### Searching crystals that contain lutetium for a target Debye temperature

Target: a Debye temperature of 241.46 K, within 10.00 K. Candidates: 12 crystals that contain lutetium. Method: PBE in the unnamed plane-wave code, one crystal per run.

We already have the mean atomic mass for all candidates, as listed here.

| candidate | structure | mean atomic mass (u) |
|---|---|---|
| LuSc2AlO6 | R3 | 38.79 |
| LuAl3 | Cu3Au type | 63.98 |
| Lu2Si3N4O3 | P-42_1m | 44.85 |
| LuSc3S4 | Pm-3m | 54.76 |
| LuAlGa2O6 | R3 | 43.74 |
| Lu3PbS4 | Pm-3m | 107.54 |
| LuYTa2O8 | P2 | 62.81 |
| LaLu3S4 | Pm-3m | 99.01 |
| LuAl3O6 | R3 | 35.19 |
| LuNbGe2O8 | I-4m2 | 45.09 |
| Lu3InS4 | Pm-3m | 96.00 |
| LuTaO4 | C2/c | 69.99 |

We rely on a trend seen earlier for crystals that contain lutetium: where the mean atomic mass is higher, the Debye temperature is mostly lower. This helps decide which candidate comes next. Run 1: LuAlGa2O6, giving 508.12 K. To bring the value down toward the target, we try a higher mean atomic mass. Lu3InS4, at 96.00 u, gives 247.29 K. This crystal meets the target of 241.46 K within the tolerance, so it is the one we were looking for, found after two runs.